Which of the crystals that contain titanium has the wanted volume per atom

Among 11 crystals that contain titanium, one with a volume per atom of 22.033 Å³ is wanted. Results within 0.300 Å³ count as a match. The volume per atom comes from PET-OMat-S calculations in UPET, done for one candidate after another.

The mean atomic mass does not need to be calculated. The table lists it for every candidate.

\begin{tabular}{lrr}
\hline
candidate & structure & mean atomic mass (u) \\
\hline
TiSi5N8 & I-4 & 21 \\
ZrTi6CrC4 & P-6m2 & 40 \\
TiNb & Cmmm & 70 \\
TiTa2Nb2WN6 & P-6 & 72 \\
Ti4CN3 & C2/m & 31 \\
Ti3Sn & P6\_3/mmc & 66 \\
Ti2In5 & P4/mbm & 96 \\
TiTaSi4 & P2\_1/m & 57 \\
HfTi2TaSi4 & Pmmm & 71 \\
Ti2Mo2C3 & R3m & 46 \\
SrTiBi2O6 & R32 & 65 \\
\hline
\end{tabular}

Earlier results for crystals that contain titanium show a trend. Those with a higher mean atomic mass mostly have a larger volume per atom. We use this to guide the choice. The search begins with TiSi5N8. Its volume per atom is 10.280 Å³. This result is too low. So the next candidate should have a higher mean atomic mass. I chose Ti2In5, with a mean atomic mass of 96 u. It gives 22.060 Å³. The target of 22.033 Å³ is met within the tolerance. The search over crystals took two runs.